Crystals of four elements screened for a given minimum direct gap

This search went through 10 crystals of four elements to find one with a minimum direct gap of 0.999 eV, within 0.060 eV, with the minimum direct gap obtained for each candidate in turn from rev-vdW-DF2 calculations in VASP.

The following table lists the mean atomic mass, already known for each candidate.

| candidate | structure | mean atomic mass (u) |
|---|---|---|
| CdGeSb2Se5 | P3m1 | 91.49 |
| Mg2CdSnO4 | P4mm | 42.97 |
| Bi6Te3Se4S2 | P-1 | 134.45 |
| Ge3SnSe3S | R3m | 75.70 |
| WMoSeS3 | Cm | 75.82 |
| ZnSnPb2O4 | I4mm | 82.81 |
| Cs2CdCl2F2 | P4/mmm | 69.59 |
| AlGaB2N4 | P-6m2 | 21.79 |
| NbReW2Se8 | Pmm2 | 106.55 |
| ZrSn2SeS5 | P3m1 | 63.10 |

The choice of the next candidate followed earlier results for crystals of four elements, in which a higher mean atomic mass was mostly accompanied by a smaller minimum direct gap.

Bi6Te3Se4S2 was taken first, and its minimum direct gap came out at 0.691 eV.

The result was below the target, and we moved to a lower mean atomic mass with NbReW2Se8 (106.55 u), which gave 0.979 eV.

This crystal met the requirement, and no further candidates were checked.